## The mean nearest-neighbour distance of In4SbAsP2 (P-4m2) as a function of pressure

The study seeks the pressure at which In4SbAsP2 (P-4m2) has a mean nearest-neighbour distance of 2.5802 Å, within 0.0050 Å. We run PBEsol in VASP 6.6.1 to find it. Runs are available at 0, 2, 4, 6 and 8 GPa and at no other setting.

At 0 GPa, the first calculation yields 2.6099 Å. It is known that pressure usually brings the atoms closer together. As the present result is too high, the search continues with 2 GPa and finds 2.5810 Å. With this the search reaches 2.5802 Å within the tolerance and stops.